## Tuning the share of Sb replaced by As to reach a chosen Young's modulus for Ga2SbP (P-4m2)

Using r2SCAN in the unnamed plane-wave code, we searched for the share of Sb replaced by As at which the Young's modulus of Ga2SbP (P-4m2) equalled 124 GPa within 2 GPa. Calculations were limited to the settings 0, 33.3, 66.7 and 100 %.

At 0 %, the first calculation gave 107 GPa. With the first run at the end of the available range and its result too low, every remaining candidate lay on one side. We took 66.7 % next and obtained 121 GPa.

The direction was right, though the step was too small. A run at 100 %, further along, gave 129 GPa. No setting met the target. The results for 66.7 % and 100 %, two neighbouring settings, bracketed 124 GPa, but both lay outside the tolerance. The nearest was 66.7 % at 121 GPa, and linear interpolation between them put the target at roughly 79 %.